For KLaSn2O6 (Amm2), find the biaxial strain in the (010) plane at which the minimum direct gap comes to 1.53 eV within 0.03 eV. Each run is a calculation with PBE in GPAW 26.7.0. Only the following settings are available: -2, -1, 0, +1 and +2 %.

Run one is made at 0 % and gives 1.71 eV.
Too high so far. A second run at +1 %, needed to see the direction, gives 1.53 eV.
That result is close enough to the target of 1.53 eV, and the search stops after two runs.